# Screening of crystals of space group P3m1 for a target elastic constant C44

Among 11 crystals of space group P3m1, a crystal with an elastic constant C44 of 51.73 GPa, within 2.00 GPa, is sought. Candidates are calculated one after the other with PET-OMAD-S in UPET. Below, the candidates are listed together with their volume per atom, known from earlier calculations.

```
candidate    volume per atom (Å³)
HgGeAsN                      19.6
MgAl2GeC                     15.3
Mg3Pb3SeS5                   21.9
AlGa4InN6                    11.9
Ti2WMoSe2S2                  15.0
Al6As5P                      22.5
TaW2Mo3N6                    11.8
AlGa2Sb3                     28.7
Ta2NbSi3C6                   12.2
Ga2BP3                       17.1
CdHg3TeS3                    27.3
```

In choosing candidates, use is made of earlier results for crystals of space group P3m1, in which a lower elastic constant C44 was mostly found where the volume per atom was larger.

1. A first calculation was made for AlGa4InN6, giving 73.68 GPa.
2. The last result lies above the target, which points to a crystal with a larger volume per atom. MgAl2GeC, at 15.3 Å³, produces 55.95 GPa.
3. Drawing a straight line through the last two results gives a volume per atom of about 16.1 Å³ for the target. Among those left, Ga2BP3 (17.1 Å³) is nearest, and it yielded 53.05 GPa.

The result matches the target, 51.73 GPa, and this crystal is accepted. The search is completed after three runs.